How the biaxial strain in its plane controls the mean nearest-neighbour distance of MoSeS (single layer)

For MoSeS (single layer), the mean nearest-neighbour distance depends on the biaxial strain in its plane. The aim is a mean nearest-neighbour distance of 2.4498 Å, within 0.0020 Å. We calculate it with PBEsol in VASP. Only the settings 0, +1.5, +3 and +6 % can be computed. Values between them are not available.

The search starts at 0 %, which gives 2.4299 Å. So far the result is too low. It is known that stretching a crystal usually moves its atoms apart. The search therefore moves to +3 %. The value there is 2.4497 Å. The result is close enough to 2.4498 Å. The search is complete after two runs.